Target: a lattice parameter c of 10.443 Å for CaMg2S3 (P-3m1), within 0.060 Å. Setting: share of S replaced by Te. Method: r2SCAN in the unnamed plane-wave code. Calculations are available only at 0, 16.7, 50, 83.3 and 100 %.

A first run at 16.7 % yields 9.506 Å. Too low so far. With one run, the way is unclear. We test 50 %, which gives 9.949 Å. A linear estimate from the last two runs gives about 87 %. We run at 83.3 %, the closest setting, and obtain 10.408 Å. The tolerance is met, and the search ends here.

The runs are summarized below in the order performed.

| share replaced (%) | c (Å) |
|---|---|
| 16.7 | 9.506 |
| 50 | 9.949 |
| 83.3 | 10.408 |